For SiS2 (I-42d), the share of S replaced by Te is sought at which the formation energy equals -0.04 eV/atom within a tolerance of 0.03 eV/atom. The calculations use SevenNet-l3i5 in SevenNet. At settings other than 0, 25, 50, 75 and 100 %, no runs could be done.

The search begins at 50 %, where the result is -0.32 eV/atom. As the value is too low and its dependence on the setting is not yet known, a second calculation is performed at 0 %. It yields -0.64 eV/atom. By a linear estimate based on the last two runs, the target lies at about 94 %. The next run is therefore at 100 %, with the result -0.06 eV/atom. Since this value satisfies the tolerance, the search terminates after three runs.